Target: a density of 6.587 g/cm³ for TaO2F (P4/mmm), within 0.010 g/cm³. The setting varied is strain along [001] under uniaxial stress, and the density is calculated with PET-MAD-S 1.6 using UPET. Only the following settings can be checked: -3.6, -2.4, -1.2 and 0 %.

A first calculation at -1.2 % returns 6.438 g/cm³. The value so far is too low. Since stretching a crystal usually lowers its density, the next run moves to -2.4 %, which gives 6.513 g/cm³. On a linear estimate the target lies at about -3.6 %. Running at the nearest available setting, -3.6 %, yields 6.589 g/cm³. This lies within tolerance of the target of 6.587 g/cm³, and the search ends after three runs.